Which of the crystals of space group P-4m2 has the band gap we want

We're looking through 11 crystals of space group P-4m2 for a band gap of 3.9 eV, with a tolerance of 0.1 eV. The band gap of each candidate is calculated with r2SCAN in GPAW as we go. Earlier calculations have the formation energy for all the candidates, listed below.

```
candidate      formation energy (eV/atom)
Si14GeC                             0.083
Ca4Te3Se                           −1.739
AlInSbAs                           −0.344
Ca3Hf3Sn2C2                        −0.422
Sc3AgAs2Te2                        −0.966
In4SbP2N                           −0.113
LuTaO4                             −3.318
ZnBeS2                             −1.095
Hf4SiGeSn2O16                      −2.812
Li4AgAuSb2                         −0.534
SiSn2C                              0.651
```

Going by earlier results for crystals of space group P-4m2, those whose formation energy is higher mostly have a band gap that is smaller. That steers the next pick.

The search opens with AlInSbAs, with a band gap of 0.5 eV. The result lies below the target. The next candidate therefore has a lower formation energy, namely Hf4SiGeSn2O16 at −2.812 eV/atom, and gives 3.9 eV. So the search is over, since this crystal is the one being looked for.